This memo reports a search for the strain along [001] under uniaxial stress at which Ti3W4 (Fmmm) has a density of 12.827 g/cm³, to within 0.010 g/cm³. All runs use PET-MAD-S 1.6 in UPET 0.3.1. Only the following settings can be checked: -1.6, -0.8, 0, +0.8 and +1.6 %.

First, at 0 %: 12.797 g/cm³. At this stage the value is too low. Given that stretching a crystal usually lowers its density, -1.6 % is the setting to try. It returns 12.894 g/cm³. The next setting comes from a straight line through the last two runs, which hits the target at roughly -0.49 %. Nearest available is -0.8 %, with 12.845 g/cm³. The search ends without a match. The target of 12.827 g/cm³ lies between the results for -0.8 % and 0 %, two neighbouring settings, but neither is within tolerance. The closest is -0.8 %, with 12.845 g/cm³. A straight line between the two results reaches the target at about -0.50 %.